# Searching among crystals that contain silver for a target band gap

The question here is which of 13 crystals that contain silver has a band gap of 2.07 eV, within 0.08 eV. The band gap is calculated for one candidate at a time with r2SCAN in VASP.

Values of the formation energy, known from earlier calculations, are collected below for all candidates.

```json
[
  {"candidate": "Cu2Ag10Sn3Sb (Pm)", "formation energy (eV/atom)": 0.06},
  {"candidate": "In5Ag4AuSn2 (Cm)", "formation energy (eV/atom)": 0.01},
  {"candidate": "GaAgHg2Se2S2 (Fmm2)", "formation energy (eV/atom)": -0.40},
  {"candidate": "InAg (C2/m)", "formation energy (eV/atom)": 0.01},
  {"candidate": "KAgSnF6 (F-43m)", "formation energy (eV/atom)": -2.51},
  {"candidate": "Ag3AsSe3 (R3c)", "formation energy (eV/atom)": -0.14},
  {"candidate": "InAgPb2 (P-6m2)", "formation energy (eV/atom)": 0.08},
  {"candidate": "CuAg2Sn (Pmn2_1)", "formation energy (eV/atom)": 0.08},
  {"candidate": "BaAg2GeSe3S (Cm)", "formation energy (eV/atom)": -0.87},
  {"candidate": "Cu3AgI4 (P-43m)", "formation energy (eV/atom)": -0.34},
  {"candidate": "AlCu2Ag2 (Immm)", "formation energy (eV/atom)": 0.04},
  {"candidate": "ThCuAgS3 (Cmcm)", "formation energy (eV/atom)": -1.18},
  {"candidate": "AlCd2AgTe4 (I-42m)", "formation energy (eV/atom)": -0.50}
]
```

Within crystals that contain silver, earlier results show that the band gap is mostly smaller where the formation energy is higher. This tendency guides the selection.

With InAgPb2 as the first candidate, the result is 0.00 eV. Since the value is too low, a crystal with a lower formation energy is chosen next. This is ThCuAgS3, with −1.18 eV/atom, and it gives 2.06 eV. This crystal is therefore the one that was sought.